The question is which strain along [11-20] under uniaxial stress brings the transverse strain of WMoS4 (P-6m2) to 0.17 %, within 0.03 %. It is answered with PBE+D3(BJ) in VASP. The data set covers -2, -1, +1 and +2 % and no other settings.

We start at -2 %. This gives 0.34 %. So far the result is too high. We know that a crystal that is stretched in one direction usually shrinks across it. This points to -1 %, which gives 0.17 %. This is close enough to 0.17 %. The search is complete.